The aim of this numerical experiment is to find, among 11 crystals of space group P-3m1, one whose mean nearest-neighbour distance is 2.2644 Å within 0.0300 Å. The mean nearest-neighbour distance is calculated with PET-MAD-S 1.6 in UPET, one candidate at a time.

To guide the search, we use the mean atomic mass, which is known for each candidate and is shown below.

```
candidate,mean atomic mass (u)
Cs2PtF6,63.88
La3CdHg2,155.05
Zr4Mo2BN,72.70
CdAuSn2,136.70
MgPb2Se3,112.60
Ag2PtF6,58.31
Nb4Al2CN,56.45
CaBe2Sb2,60.32
Hf2Ti2AlN3,65.21
Ba2MgF6,45.88
Hf2CN,95.75
```

Earlier results for crystals of space group P-3m1 show that those with a higher mean atomic mass mostly also have a larger mean nearest-neighbour distance, and this guides the choice of the next candidate.

The first candidate is Cs2PtF6, for which the mean nearest-neighbour distance comes out as 2.2154 Å. To raise the value toward the target, a crystal with a higher mean atomic mass is chosen next: Zr4Mo2BN, at 72.70 u, which gives 2.4816 Å. By a straight line through the last two results, the target lies near a mean atomic mass of 65.50 u. Hf2Ti2AlN3 comes closest among the rest (65.21 u) and gives 2.2549 Å. This crystal thus meets the target within the tolerance, which concludes the search after three runs.